In this part I wanted to find out at which share of S replaced by Te the lattice parameter a of NbSeS (single layer) reaches 3.3706 Å, within 0.0070 Å. To answer this I ran calculations with LDA in VASP. My calculations are limited to the settings 0, 25, 50, 75 and 100 %.

At 75 %, where I began, the value came out as 3.4447 Å.

The value was above the target, but with only one run I did not know in which direction to change the setting. I therefore tried 25 % next and got 3.3726 Å. That is close enough to the target of 3.3706 Å, and the search ended after two runs.